Biaxial strain in the (100) plane required for a given phonon-limited electron mobility at 300 K normal to the strained plane of Al2GaN3 (I4/mmm)

Target: a phonon-limited electron mobility at 300 K normal to the strained plane of 649 cm²/(V s) for Al2GaN3 (I4/mmm), within 10 cm²/(V s). Variable: biaxial strain in the (100) plane. Method: PBEsol in Quantum ESPRESSO. For the mobility, the bands were fitted to HSE06 in VASP, and the electron–phonon couplings come from a GGA in Quantum ESPRESSO. The available settings are restricted to -2.25, -1.5, -0.75 and 0 %.

The search starts at 0 %, which gives 343 cm²/(V s). The first run used the outermost setting and gave a value that is too low. Only settings on one side remain, so the next run uses −0.75 %. It gives 360 cm²/(V s). The value approached the target but did not reach it. The next setting, −1.5 %, lies further on and gives 362 cm²/(V s). Continuing in the same direction, the next run is at −2.25 %. It gives 642 cm²/(V s). That lies within the tolerance, so no further run is needed. Total: four runs.